The question for Al2Ga2InSb5 (R3m) is which biaxial strain in the (0001) plane gives a mean nearest-neighbour distance of 2.7055 Å within 0.0010 Å. Runs with PBE in VASP settle it. We can run the calculation at -2, -1, 0, +1 and +2 %, but not at any other setting.

A first run at 0 % yields 2.7082 Å. The current result is too high, and stretching a crystal usually moves its atoms apart. The search accordingly continues with −2 % and obtains 2.6905 Å. The results at −2 % and 0 % bracket the target. A run at −1 %, between the two, yields 2.7025 Å. No setting meets the tolerance. The target of 2.7055 Å lies between the results for −1 % and 0 %, which are neighbouring settings, but neither is close enough. The nearer one is 0 %, with 2.7082 Å. A straight line between the two results reaches the target at about −0.5 %.

Every run described above appears in the following table, in order of execution.

```
strain (%)	mean nearest-neighbour distance (Å)
0	2.7082
-2	2.6905
-1	2.7025
```